### Finding the share of Zn replaced by Hg at which NaZnAs (P4/nmm) reaches a target volume per atom

Problem: for NaZnAs (P4/nmm), which share of Zn replaced by Hg brings the volume per atom to 22.054 Å³ within 0.200 Å³? Each trial is an r2SCAN calculation in the unnamed plane-wave code. Runs are possible only at 0, 25, 50, 75 and 100 %.

The first run, at 0 %, gives 20.164 Å³. Too low already at the end setting: this leaves only the settings on one side. Trying 50 % next gives 22.070 Å³. The result meets the target 22.054 Å³ within the tolerance, so no further run is needed.